### Which strain along [001] under uniaxial stress brings AlN (zinc blende) to the wanted volume per atom?

The task is to find the strain along [001] under uniaxial stress that brings the volume per atom of AlN (zinc blende) to 10.72 Å³, within 0.01 Å³. Calculations with PBE in VASP 6.6.1 answer it. At present the workflow accepts just the settings -2, -1, 0, +1 and +2 %.

The first run, at 0 %, gives 10.66 Å³. The current value is too low, and stretching a crystal usually gives it more volume. The next run therefore uses +1 % and returns 10.69 Å³. A linear estimate from the last two runs puts the target near +2.0 %. We run the nearest available setting, +2 %, and get 10.72 Å³. The value is close enough to 10.72 Å³, so no further runs follow.